Target: a lattice parameter c of 4.9926 Å for WMoC2 (Pmm2), within 0.0030 Å. The setting varied is share of C replaced by B, and each run is carried out with MACE-MPA-0 in MACE. Calculations can be carried out only at 0, 6.25, 12.5 and 25 %, so any answer is restricted to these settings.

The search begins with a run at 6.25 %. The result is 5.0090 Å. The value is above the target. With only one point, the direction is not yet known, so the next run is at 12.5 %, giving 5.0216 Å. The change was in the wrong direction, so we turn back and run at 0 %, which yields 4.9939 Å. This meets the target of 4.9926 Å within the tolerance, which concludes the search.